Using PBE+D3(BJ) in VASP, runs on PtSe2 (CdI2 type) are made at several values of biaxial strain in the (0001) plane until the maximum zone-centre phonon frequency without LO shift comes to 213.4 cm⁻¹, within 0.5 cm⁻¹. Only the settings -1.2, 0, +1.2 and +2.4 % were available for the calculations.

At 0 %, the result was 216.5 cm⁻¹. As the value is too high and the direction is not yet known, a second point was calculated at -1.2 %. The result was 219.0 cm⁻¹. The last two results, joined by a straight line, indicate roughly +1.5 %. At +1.2 %, the closest setting, the result was 213.4 cm⁻¹. This result falls within the accepted tolerance around the target of 213.4 cm⁻¹. No further setting was tested.